The question is which of 9 crystals of three elements has a mean nearest-neighbour distance of 3.11 Å, within 0.04 Å. The mean nearest-neighbour distance is calculated for one candidate at a time with LDA in Quantum ESPRESSO.

The mean atomic mass, known beforehand for all candidates, is given in the table below.

| candidate | structure | mean atomic mass (u) |
|---|---|---|
| NaGaSi | P4/nmm | 40.27 |
| La4PTe3 | Pm-3m | 121.18 |
| Al3InP4 | R3m | 39.96 |
| CrHO2 | Cmcm | 21.25 |
| CaBe2P2 | P-3m1 | 24.01 |
| AlCo2Pb2 | P-3m1 | 111.85 |
| MnCo2O4 | spinel | 33.83 |
| V3Al3N8 | P-6 | 24.70 |
| Nb6CoCu | Pm-3 | 84.99 |

The choice of candidates is guided by earlier results for crystals of three elements, in which a higher mean atomic mass has mostly gone together with a larger mean nearest-neighbour distance.

1. For the first candidate, NaGaSi, the calculated mean nearest-neighbour distance is 2.71 Å.
2. As the result lies below the target, the search continues with Nb6CoCu, where the mean atomic mass is higher at 84.99 u, and obtains 2.54 Å.
3. This is a step away from the target for Nb6CoCu, which the rule of thumb did not predict, so the mean atomic mass is not the whole story. The search continues with the remaining candidates. As the result lies below the target, the search continues with La4PTe3, where the mean atomic mass is higher at 121.18 u, and obtains 3.13 Å.

Since this meets the target value 3.11 Å, the search is finished.